Which of 11 crystals of space group P-43m has a density of states near the Fermi level of 0.502 states/eV per atom, within 0.020 states/eV per atom? The density of states near the Fermi level is calculated with PBEsol in GPAW, one candidate at a time. Values of the volume per atom from earlier calculations are given below for all candidates.

| candidate | volume per atom (Å³) |
|---|---|
| Si7C | 17.245 |
| Mg3Cu3Sb4 | 23.798 |
| Mg3Cu3As4 | 19.628 |
| TaSi3Ge4 | 22.611 |
| Ga4Sb3As | 27.136 |
| Al3SbAs4 | 25.091 |
| KMnCu3S4 | 20.401 |
| Mg3Sb2P4 | 25.198 |
| SiGe4Pb3 | 28.551 |
| Ge3Sn5 | 30.018 |
| ZnCu3S4 | 17.560 |

For crystals of space group P-43m, earlier results indicate that the density of states near the Fermi level is mostly lower where the volume per atom is larger. This serves as a guide. For the first candidate, SiGe4Pb3, the calculated density of states near the Fermi level is 0.127 states/eV per atom. A value below the target calls for a smaller volume per atom. The choice is KMnCu3S4, whose volume per atom is 20.401 Å³, and its result is 0.586 states/eV per atom. A straight line through the last two results puts the target at a volume per atom of about 21.893 Å³. Of the remaining candidates, TaSi3Ge4 is nearest, with 22.611 Å³. It gives 0.452 states/eV per atom. No crystal was found. The volume per atom sought lies between 20.401 Å³ and 22.611 Å³, according to the results obtained and the rule that directed the search. There is no untried candidate within these bounds. Of the crystals computed in three runs, TaSi3Ge4 came closest, with 0.452 states/eV per atom.